**Screening films that contain yttrium for a chosen band gap**

We have 13 films that contain yttrium, and we want the one whose band gap comes to 3.26 eV, give or take 0.10 eV. Each candidate gets its own PBEsol calculation in Quantum ESPRESSO 7.5. From earlier calculations, we already know the mean nearest-neighbour distance of each candidate:

```
candidate	crystal structure	film	mean nearest-neighbour distance (Å)
YSn3(111)	Cu3Au type	5.4 Å	3.2020
YAlO3(100)	Pnma	5.3 Å	1.9111
Y2Si2O7(010)	P2_1/c	5.4 Å	1.7318
YTlBr4(010)	Cmmm	15.7 Å	2.8347
YSc5N6(010)	Cmmm	13.6 Å	2.2058
Y2Sc3N5(100)	C2/m	14.2 Å	2.1822
La3YO6(010)	Cm	7.7 Å	2.2504
YPt(010)	Pnma	9.0 Å	2.8181
LaYO3(11-20)	P-3m1	3.8 Å	2.1622
LaYSc2O6(010)	Cm	6.9 Å	2.0423
Y2In(10-10)	P6_3/mmc	4.6 Å	3.0927
YNiC2(010)	Amm2	6.7 Å	1.7891
Y2O3(0001)	R-3c	7.5 Å	2.1450
```

Earlier results for films that contain yttrium show that those with a larger mean nearest-neighbour distance mostly have a smaller band gap, and we use this to guide the choice.

We start with Y2In(10-10), and its band gap comes out as 0.00 eV.

This is below the target. The next crystal is LaYSc2O6(010), whose mean nearest-neighbour distance of 2.0423 Å is smaller. It gives 2.76 eV.

Linearly, the last two results point to a mean nearest-neighbour distance near 1.8520 Å. The closest candidate still open is YAlO3(100) at 1.9111 Å, which gives 3.29 eV.

That matches the target of 3.26 eV, and we can stop after three runs.